The aim was to identify, among 12 crystals that contain lutetium, a crystal whose minimum direct gap is 2.62 eV to within 0.08 eV, with each candidate calculated in turn by LDA in GPAW 26.7.0. The crystal structures used in these calculations had previously been relaxed at the r2SCAN level.

The previously known mean atomic masses of the candidates are collected in the following table.

```
candidate           mean atomic mass (u)
LuYScAlO6 (R3)                     43.18
LaLu2YO6 (P4/mmm)                  67.38
LaLuAl2O6 (I-42m)                  46.38
Lu2Si2O7 (C2/m)                    47.10
Lu2YSc3O9 (P3m1)                   47.85
Lu4Ti3O12 (R-3)                    54.50
LuYSi2O7 (C2/m)                    39.28
LaLuAl2O6 (P-3m1)                  46.38
LuSc2AlO6 (P-6m2)                  38.79
Lu3NbO7 (Cmmm)                     66.35
LaLuAl2O6 (P2_1/c)                 46.38
LuScO3 (R3m)                       53.58
```

The choice among the candidates is guided by earlier results for crystals that contain lutetium, in which a higher mean atomic mass mostly came with a smaller minimum direct gap.

Calculated first, Lu2Si2O7 has a minimum direct gap of 4.54 eV. The value lies above the target, and the next candidate, Lu3NbO7, has a higher mean atomic mass of 66.35 u. It yields 2.54 eV. Since this lies within the tolerance, this crystal is the one that was looked for, and two runs were needed in all.